# Which of the crystals with the half-Heusler structure that contain copper meets a bulk modulus target

Question: which of 10 crystals with the half-Heusler structure that contain copper has a bulk modulus of 85.98 GPa, within 2.00 GPa? The bulk modulus is calculated for one candidate at a time with PET-OMat-S in UPET.

Formation energy of each candidate, from earlier calculations:

```json
[
  {"candidate": "CuAgPt", "formation energy (eV/atom)": 0.24},
  {"candidate": "SrCuSb", "formation energy (eV/atom)": -0.53},
  {"candidate": "ZnCuP", "formation energy (eV/atom)": -0.08},
  {"candidate": "MgCuSb", "formation energy (eV/atom)": -0.26},
  {"candidate": "CuPtIr", "formation energy (eV/atom)": 0.56},
  {"candidate": "AlGaCu", "formation energy (eV/atom)": -0.14},
  {"candidate": "InCuSn", "formation energy (eV/atom)": -0.01},
  {"candidate": "CuAgSn", "formation energy (eV/atom)": 0.04},
  {"candidate": "CeCuBi", "formation energy (eV/atom)": -0.40},
  {"candidate": "GaCuSi", "formation energy (eV/atom)": 0.11}
]
```

For crystals with the half-Heusler structure that contain copper, formation energy and bulk modulus have mostly risen together in earlier results: a higher formation energy, a higher bulk modulus. Candidates are picked accordingly.

First candidate: InCuSn, with a bulk modulus of 62.53 GPa. A higher formation energy should raise the result. Candidate GaCuSi (0.11 eV/atom) gives 83.99 GPa. This crystal meets the target within tolerance, found after two runs. End of search.